Using HSE06@PBE in GPAW, we will calculate the minimum direct gap of 14 crystals that contain oxygen one by one until we find one at 3.01 eV, allowing a deviation of 0.20 eV. These calculations start from structures that had already been relaxed with PBE+D3(BJ). As a starting point, the known mean atomic mass of every candidate is listed in the table below.

| candidate | mean atomic mass (u) |
|---|---|
| CdSn5O6 (Cm) | 67 |
| ZnPb3O4 (I4mm) | 94 |
| SeO2 (Pmc2_1) | 37 |
| NbIBrO (C2) | 79 |
| ZnI2O6 (P3) | 46 |
| H2O (I4_1/amd) | 6 |
| GaAgH4O4 (P2/m) | 25 |
| In2Cd2O5 (P-3m1) | 59 |
| LiLaO2 (P4/mmm) | 44 |
| AlIO (Pmmn) | 57 |
| Hg6Si2O7 (C2/m) | 91 |
| AlH3O3 (P2_1/c) | 11 |
| ZnAl2SiO6 (P-3m1) | 24 |
| AlInO3 (R3m) | 38 |

Here a trend helps: among crystals that contain oxygen, a higher mean atomic mass mostly goes with a smaller minimum direct gap, according to earlier results. This guides which candidate to try next.

To start, we calculate Hg6Si2O7 and obtain 2.55 eV. That falls short, so the next candidate is CdSn5O6, with a lower mean atomic mass of 67 u. Its result is 1.88 eV. Here CdSn5O6 breaks the rule of thumb, since its result lies further from the target. This shows that mean atomic mass is not everything, so we keep searching. Because the result is too low, we choose ZnI2O6, whose mean atomic mass of 46 u is lower. Its result is 4.49 eV. The value lies above the target. A crystal with a higher mean atomic mass is therefore next: In2Cd2O5, whose mean atomic mass is 59 u. It gives 1.75 eV. Using a straight line through the two latest results, the estimate is a mean atomic mass of about 53 u. Of the candidates left, AlIO (57 u) is closest, and its result is 3.07 eV. This crystal matches the target, which ends the search after five runs.